To find the biaxial strain in the (010) plane at which the density of PdPtSiGe (Pm) comes to 10.80 g/cm³ within 0.01 g/cm³, we ran PBEsol calculations in the unnamed plane-wave code. Only the settings 0, +1, +2 and +3 % were available for the runs.

We started at 0 %, which gave 10.87 g/cm³. Because stretching a crystal usually lowers its density and the last result was too high, the next setting followed directly: +2 %. Its run gave 10.76 g/cm³. A linear estimate from the last two runs gave about +1.3 %. At +1 %, the nearest available setting, the result was 10.80 g/cm³. That result met the target of 10.80 g/cm³, and no further runs were made.